PBEsol calculations in VASP 6.6.1 locate the share of Zn replaced by Be that gives ZnTe (zinc blende) a lattice parameter a of 5.951 Å, within 0.020 Å. The available runs cover 0, 25, 50, 75 and 100 % and no settings in between.

At 75 %, the first run yields 5.730 Å.
That lies below the target. One run cannot show which way to move, so the next run goes to 50 % and gives 5.843 Å.
A linear estimate from the last two results points to roughly 26 %, so the next run goes to 25 %, the closest available setting, and returns 5.956 Å.
That result meets the tolerance, and the search ends after three runs.